At which biaxial strain in the (100) plane does the band gap of Bi2SeO2 (I4/mmm) reach 0.739 eV, within 0.010 eV? Calculations with r2SCAN in the unnamed code answer this. The calculations are limited to 0, +1, +2 and +3 %.

A first calculation at 0 % yields 0.828 eV. With the first run at an extreme setting and its value too high, the search can only continue to one side. +1 % gives 0.736 eV. This lies close enough to the target of 0.739 eV, and the search is complete after two runs.